Question: at which pressure does the lattice parameter c of YC2 (I4/mmm) reach 6.07 Å, within 0.01 Å? Calculations with PBE in CP2K 2026.2 are used to answer it. Runs are available only at 0, 3, 6 and 12 GPa.

First, at 0 GPa: 6.18 Å.

Current result: too high. It is known that pressure usually shortens the lattice parameters. That points to 3 GPa, which gives 6.15 Å.

A straight line through the last two runs reaches the target at about 11.0 GPa. The nearest available setting is 12 GPa, which gives 6.07 Å.

That is within tolerance of the target, so the search stops here.